## Which biaxial strain in the (001) plane brings MgHgS2 (P-4m2) to the wanted density

At which biaxial strain in the (001) plane does MgHgS2 (P-4m2) reach a density of 4.941 g/cm³, within 0.006 g/cm³? I worked this out with PBE calculations in Quantum ESPRESSO 7.5. Runs are possible at -3.6, -2.4, -1.2 and 0 % and at no setting in between.

The first run, at 0 %, gave 4.826 g/cm³. With the current value too low, and given that stretching a crystal usually lowers its density, the sensible next step was -1.2 %. It produced 4.859 g/cm³. From a linear estimate through the last two runs, the target should be at about -4.2 %. At -3.6 %, the nearest available setting, the result was 4.939 g/cm³. Since that falls inside the tolerance, no further runs were needed. In total it took three runs.